I ask at which strain along [010] under uniaxial stress the volume per atom of Si2GeC (Cm) reaches 14.997 Å³, within 0.008 Å³, and answer this with PBEsol calculations in GPAW. Calculations were feasible at -1, 0, +1 and +2 % and at no other setting.

My first run, at 0 %, gives 15.048 Å³.

At this point my result was too high. It is known that stretching a crystal usually gives it more volume, so the next setting I chose was -1 %, and it yielded 14.992 Å³.

This is close enough to 14.997 Å³ to meet the tolerance, and I stopped there.

By interpolation between the runs, a value of exactly 14.997 Å³ corresponds to roughly -0.91 %.